The aim is to find the pressure that brings the Fermi velocity of Hf2SiC (R-3m) to 5.88 ×10⁵ m/s, within a tolerance of 0.03 ×10⁵ m/s. The calculations are carried out with PBE in GPAW. It should be recorded that runs were possible at 0, 2, 4 and 8 GPa and at no other settings.

The first run, at 8 GPa, gave 6.28 ×10⁵ m/s. Because the first run was made at the extreme setting and its result was too high, the search can proceed in one direction only. The run at 4 GPa followed and gave 6.05 ×10⁵ m/s. Since the last step did not go far enough, 2 GPa was tried next. The result was 5.93 ×10⁵ m/s. The target was approached but not reached. The next run was therefore made further along, at 0 GPa, and it gave 5.79 ×10⁵ m/s. No available setting gives a result within the tolerance. The two settings on either side of the target of 5.88 ×10⁵ m/s are 0 GPa and 2 GPa, and the closer of them is 2 GPa, which gave 5.93 ×10⁵ m/s. Linear interpolation between their results indicates a setting of about 1.3 GPa.